## Value of the strain along [11-20] under uniaxial stress for a chosen transverse strain in CdCN2 (R-3m)

Calculations with r2SCAN in the unnamed plane-wave code are used to find the strain along [11-20] under uniaxial stress that brings the transverse strain of CdCN2 (R-3m) to -0.227 %, within 0.040 %. Calculations are available only at the following settings: -1.5, -0.75, +0.75 and +1.5 %.

The search begins at -0.75 %, with a result of 0.214 %. Because a crystal that is stretched in one direction usually shrinks across it and the value so far is too high, +1.5 % is the setting to try next. It gives -0.424 %. By a linear estimate, the target lies at about +0.81 %. The next run uses the nearest available setting, +0.75 %, and gives -0.213 %. The result meets the target of -0.227 % within the tolerance, so no further run is needed. The search took three runs.